### Selecting from point defects in crystals that contain zirconium by their changes in volume per atom

The search concerns 13 point defects in crystals that contain zirconium, and the goal is a change in volume per atom of −1.253 %, within 0.100 %. With PBE+D3(BJ) in VASP 6.6.1, the candidates are calculated one at a time.

Earlier calculations give the distance to the site's neighbours of each candidate, as listed in the following table.

```
candidate	crystal structure	defect	mean distance to neighbours (Å)
ZrHfTiSe6	P3m1	16.7% Br	2.749
ZrMoTeS3	P3m1	Ta-doped, cell of 24 atoms	2.441
Zr2Te3Se	P3m1	12.5% Nb	2.818
Zr2TeS3	P3m1	16.7% P, +3% biaxial strain in the (0001) plane	2.569
ZrHfTeSeS2	Pm	Cl-doped, cell of 24 atoms	2.677
ZrBr3	P6_3/mcm	Hf-doped, cell of 24 atoms	2.663
ZrHfNbS6	Cm	16.7% P	2.522
ZrSnSe3S	P3m1	Br-doped, −1% biaxial strain in the (0001) plane, cell of 24 atoms	2.805
ZrHfSeS3	Pm	P-doped, cell of 24 atoms	2.557
Zr2HfSe6	P-3m1	Bi-doped, cell of 36 atoms	2.834
ZrHf2TeSe5	P3m1	Bi-doped, cell of 36 atoms	3.072
ZrHf3Se8	P-3m1	4.17% I	2.976
ZrHf2Se3S3	P3m1	V-doped, cell of 36 atoms	2.491
```

Previous results for point defects in crystals that contain zirconium indicate that a larger distance to the site's neighbours mostly comes with a larger change in volume per atom. Candidates are chosen with this in mind. The first candidate is Hf-doped ZrBr3, whose change in volume per atom comes out at −0.186 %. This is too high, so a crystal with a smaller distance to the site's neighbours comes next: V-doped ZrHf2Se3S3, with 2.491 Å. It gives −1.953 %. According to a straight line through the two most recent results, the target corresponds to a distance to the site's neighbours of about 2.559 Å. Of the crystals not yet calculated, P-doped ZrHfSeS3, with 2.557 Å, lies nearest, and it gives −1.215 %. That matches the target of −1.253 % within the tolerance, so this is the crystal that was looked for.